## Finding the pressure that gives K2TeOF4 (Cmcm) a target minimum direct gap

I wanted to find the pressure at which K2TeOF4 (Cmcm) has a minimum direct gap of 4.0 eV, give or take 0.1 eV, and used PBEsol in CP2K 2026.2 to get there. For this I'm restricted to runs at 0, 5, 10 and 20 GPa.

First I tried 5 GPa. That gives 4.2 eV. That is too high, and one run doesn't tell me which way to go, so I made a second run at 0 GPa. It gives 4.6 eV. Wrong direction. Going to 10 GPa, on the other side, gives 4.0 eV. That meets the target within the tolerance, after three runs.